With PBE+D3(BJ) in the unnamed code, the defect formation energy of 10 selenium vacancies in crystals that contain sulfur is calculated in turn to find one within 0.080 eV of 4.018 eV.

The table lists the maximum shift of a host atom of each candidate from earlier calculations.

| candidate | crystal structure | defect | max. shift of a host atom (Å) |
|---|---|---|---|
| ZrHf3Se3S5 | Cm | Se vacancy (site 3 of 3), cell of 23 atoms | 0.11 |
| VSeS | P-6m2 | Se vacancy (site 2 of 2), cell of 35 atoms | 1.57 |
| Ga2In2Se3S | P3m1 | Se vacancy (site 2 of 3), +1% biaxial strain in the (0001) plane, cell of 31 atoms | 0.14 |
| Ga3InSe2S2 | P3m1 | Se vacancy (site 2 of 2), cell of 31 atoms | 0.22 |
| HfSnSe2S2 | P2/m | Se vacancy, +0.5% biaxial strain in the (100) plane, cell of 23 atoms | 0.40 |
| VWSeS3 | P3m1 | Se vacancy, cell of 23 atoms | 0.07 |
| In8Se5S3 | Pm | Se vacancy (site 1 of 5), cell of 31 atoms | 0.30 |
| NbWSe2S2 | P3m1 | Se vacancy (next to 3 W), cell of 23 atoms | 0.07 |
| Nb2Se3S | P-6m2 | Se vacancy (site 2 of 3), cell of 35 atoms | 0.51 |
| Hf2TeSe2S | P3m1 | Se vacancy (site 1 of 2), cell of 23 atoms | 0.03 |

Among selenium vacancies in crystals that contain sulfur, a larger maximum shift of a host atom mostly goes with lower values of defect formation energy, according to earlier results. The search uses this.

The first candidate is the Se vacancy in Nb2Se3S, with a defect formation energy of 2.651 eV.

Too low. Moving to a smaller maximum shift of a host atom, the next candidate is the Se vacancy in Hf2TeSe2S (0.03 Å), which yields 3.974 eV.

Being close enough to 4.018 eV, this crystal ends the search.